## The band gap of Ta2O5 (Pmm2) as a function of biaxial strain in the (001) plane: work so far

For Ta2O5 (Pmm2), the task is to tune the biaxial strain in the (001) plane until the band gap is 1.901 eV, within 0.010 eV. Each setting is calculated with PBE in CP2K 2026.2. The crystal structures were relaxed beforehand with PBEsol, a different method from the one used for these values. The setup allows runs at 0, +1, +2 and +3 % only, and nothing in between.

A first run at 0 % yields 2.043 eV. The first run already used the setting at the end of the range, and its value came out too high. Only settings on one side remain, so the next run used +1 %, which gave 1.979 eV. Drawing a straight line through the last two results puts the target at roughly +2.2 %. The next run was therefore at +2 %, the nearest available setting, and gives 1.903 eV. This result is inside the tolerance, so the search is complete.